Finding a crystal with the right elastic constant C13 among crystals that contain zinc

Our goal is to find, among 13 crystals that contain zinc, a crystal with an elastic constant C13 of 49.4 GPa, to within 2.0 GPa. The elastic constant C13 is calculated with PBE+D3(BJ) in SIESTA 5.4.2, one candidate at a time.

Each candidate's mean nearest-neighbour distance is already known from earlier calculations, and the table collects them:

| candidate | structure | mean nearest-neighbour distance (Å) |
|---|---|---|
| MgZnCd2Te4 | I-4 | 2.723 |
| ZnHgS2 | P3m1 | 2.402 |
| ZnCdHgSe3 | P3m1 | 2.581 |
| ZnGeN2 | R-3m | 2.095 |
| MgZnCdHgTe4 | I-4 | 2.724 |
| ZnSe | wurtzite | 2.472 |
| Ba3ZnP2S | P4/mmm | 2.737 |
| CdZnS2 | P3m1 | 2.396 |
| ZnCdTe2 | P3m1 | 2.709 |
| MgZn3Te2S2 | P3m1 | 2.487 |
| ZnHgTeSe | P3m1 | 2.575 |
| MgZnO2 | I-42d | 1.962 |
| MgZnHg2Te4 | I-4 | 2.727 |

Earlier results for crystals that contain zinc show that those with a larger mean nearest-neighbour distance mostly have a lower elastic constant C13, and we use this to guide the choice. First up is MgZnHg2Te4, with an elastic constant C13 of 35.5 GPa. This is below the target. The next crystal is ZnHgTeSe, whose mean nearest-neighbour distance of 2.575 Å is smaller. It gives 38.6 GPa. A straight line through the two latest results crosses the target at a mean nearest-neighbour distance of about 2.045 Å. So we pick ZnGeN2, with 2.095 Å, and get 81.5 GPa. From the last two results, a straight line says we need a mean nearest-neighbour distance of roughly 2.454 Å. Among the remaining crystals, ZnSe is nearest with 2.472 Å. Its result is 40.0 GPa. A straight line through the last two results puts the target at a mean nearest-neighbour distance of about 2.387 Å. Of the crystals left, CdZnS2 comes closest with 2.396 Å, and it gives 48.9 GPa. So this crystal is the one we wanted, and we are done.